At which pressure does the density of HgS (P3_121) reach 10.127 g/cm³, within 0.020 g/cm³? We answer this with calculations using LDA in CP2K 2026.2. Only the settings 0, 1, 2 and 4 GPa can be used for the runs, so we have to pick from this list.

Our first run is at 1 GPa. It gives 9.803 g/cm³. The current result is too low. We can use what we know, namely that pressure raises the density, to pick 2 GPa as the next setting. It gives 9.923 g/cm³. Following a straight line through the last two runs, the target should be at about 3.7 GPa. So we try 4 GPa, the nearest available setting, and get 10.140 g/cm³. Good, that lies within the tolerance of the target value. The search ends here.

Below you will find all of the runs above, listed in the order in which they were done.

<table>
<tr><th>pressure (GPa)</th><th>density (g/cm³)</th></tr>
<tr><td>1</td><td>9.803</td></tr>
<tr><td>2</td><td>9.923</td></tr>
<tr><td>4</td><td>10.140</td></tr>
</table>